## Thickness of a hydrogen-capped film with (001) faces as a means of setting the electron affinity of Ge (diamond)

The aim is to find the thickness of a hydrogen-capped film with (001) faces that brings the electron affinity of Ge (diamond) to 3.27 eV with a tolerance of 0.03 eV. Calculations are carried out at the RPBE level in VASP. The crystal structures had previously been relaxed with PBE. No settings other than 4.3, 8.6, 13 and 17.3 Å were included in the calculations.

At 17.3 Å, the first run returns 3.98 eV. With the extreme setting yielding an excessive value in the first run, the remaining candidates all lie on a single side. The subsequent calculation at 13 Å returns 3.85 eV. The last step moved in the right direction but not far enough, so the next run is at 8.6 Å, further along. It gives 3.65 eV. Moving further in the same direction, to 4.3 Å, is required, as the last step did not go far enough. The result is 3.29 eV. The result agrees with 3.27 eV to within the tolerance, so the search ends here, after four runs in total.

The runs described above are listed below in the order in which they were carried out.

| thickness (Å) | electron affinity (eV) |
|---|---|
| 17.3 | 3.98 |
| 13 | 3.85 |
| 8.6 | 3.65 |
| 4.3 | 3.29 |